At what biaxial strain in the (001) plane does the density of HfN (zinc blende) come to 10.70 g/cm³, within 0.03 g/cm³? Calculations with PW91 in VASP 6.6.1 answer this. The runs are restricted to -2.4, -1.2, 0, +1.2 and +2.4 %.

At 0 % the result is 10.81 g/cm³. With the current value too high, the search moves to +2.4 %, because stretching a crystal usually lowers its density. This setting gives 10.56 g/cm³. A straight line through the last two runs reaches the target at about +1.1 %, and the nearest available setting, +1.2 %, gives 10.68 g/cm³. With 10.68 g/cm³ at +1.2 %, the target of 10.70 g/cm³ is met in three runs.